At which biaxial strain in the (0001) plane does the density of Ta5MoN6 (P-6m2) reach 13.683 g/cm³, within 0.050 g/cm³? I answer this with PET-MAD-S 1.6 calculations in UPET. I can give results for -1.2, 0, +1.2 and +2.4 % only, since these are the settings at which runs are possible.

The first run, at 0 %, gives 14.106 g/cm³. Because stretching a crystal usually lowers its density and the current value is too high, the next setting to try is +1.2 %. It gives 13.819 g/cm³. I move further in the same direction to +2.4 %, since the last step was not enough. This gives 13.548 g/cm³. None of the available settings gives a result within the tolerance. The target of 13.683 g/cm³ sits between the values for +1.2 % and +2.4 %, which are neighbours. Of the two, +2.4 % is closer, at 13.548 g/cm³. Drawing a straight line between them, I estimate the target at about +1.8 %.